Search among 11 crystals of three elements for a Debye temperature of 245.73 K, within 20.00 K. Method: MACE-MPA-0 in MACE, one candidate per run. The mean nearest-neighbour distance of each candidate is known from earlier calculations:

```
candidate,mean nearest-neighbour distance (Å)
Ta5Nb5Si6 (I-4),2.564
V2ZnSe4 (spinel),2.489
CrMoC2 (P-3m1),2.105
HfMo2N3 (P-6m2),2.213
La3InC (Pm-3m),2.802
ScGaO3 (R3c),1.976
Al3AsP2 (Imm2),2.389
AlGa5N6 (P31m),1.938
GaIn2Te3 (Immm),3.074
Ge2SnPb (P-4m2),2.688
FeCoNi (Imm2),2.504
```

Earlier results for crystals of three elements show that those with a larger mean nearest-neighbour distance mostly have a lower Debye temperature. This guides the choice of candidates. The first candidate is HfMo2N3, with a Debye temperature of 570.00 K. A candidate with a larger mean nearest-neighbour distance should bring the value down. The next one is La3InC, whose mean nearest-neighbour distance is 2.802 Å, and it gives 230.73 K. La3InC meets the target of 245.73 K with 230.73 K, after two runs.